Which of 10 crystals that contain gallium has a formation energy within 0.06 eV/atom of -1.89 eV/atom? Candidates are calculated one by one with r2SCAN+D3(BJ)-ATM in the unnamed code.

The mean nearest-neighbour distance of each candidate is known from earlier calculations and is listed below.

| candidate | structure | mean nearest-neighbour distance (Å) |
|---|---|---|
| AlGaCu2O4 | R-3m | 1.87 |
| GaIn3Sb2AsP | Pm | 2.56 |
| Y2AlGa2InN6 | P1 | 1.99 |
| GaI3O9 | P6_3 | 1.83 |
| Ga2TeSe | R3m | 2.50 |
| Al2Ga2InAs5 | Imm2 | 2.47 |
| AlGaAg2O4 | R-3m | 1.99 |
| GaInS2 | R3m | 2.43 |
| Ga2O3 | P6_3/mmc | 1.94 |
| Ga3InAsP3 | Amm2 | 2.38 |

The choice is guided by earlier results for crystals that contain gallium: a higher formation energy is mostly found where the mean nearest-neighbour distance is larger. The first candidate is GaIn3Sb2AsP, with a formation energy of -0.27 eV/atom. To bring the value down, AlGaCu2O4 is calculated next, with a smaller mean nearest-neighbour distance of 1.87 Å. It yields -1.90 eV/atom. This crystal is the one that was looked for, and the search ends here.